Among 9 crystals of space group Cm that contain oxygen, a crystal is sought whose effective electron mass is 0.19 mₑ ± 0.02 mₑ. Candidates are calculated one by one with PBE in CP2K. Known band gap of the candidates (earlier calculations):

| candidate | band gap (eV) |
|---|---|
| Zn3CdO4 | 0.32 |
| ScZn2Al3O8 | 2.79 |
| Lu2SiGeO7 | 4.18 |
| MgZnGe2O6 | 1.69 |
| Mg4CdO5 | 1.80 |
| Mg2Zn3CdO6 | 1.07 |
| Ba3Ti2SnO9 | 2.50 |
| HfTiW2N4O4 | 1.12 |
| Na3LiC2O6 | 3.84 |

For crystals of space group Cm that contain oxygen, earlier results indicate that the effective electron mass is mostly larger where the band gap is larger. The search uses this as a guide.

Run 1: MgZnGe2O6, 0.29 mₑ.

The value is above the target, which calls for a smaller band gap. HfTiW2N4O4, at 1.12 eV, gives 0.55 mₑ.

For HfTiW2N4O4 the value departs from the target against the expected trend. Factors other than the band gap evidently contribute, and the search proceeds. Since the value lies above the target, Zn3CdO4 is chosen for its smaller band gap of 0.32 eV. It yields 0.08 mₑ.

Since the value lies below the target, Mg2Zn3CdO6 is chosen for its larger band gap of 1.07 eV. It yields 0.20 mₑ.

With 0.20 mₑ, Mg2Zn3CdO6 meets the target of 0.19 mₑ after four runs.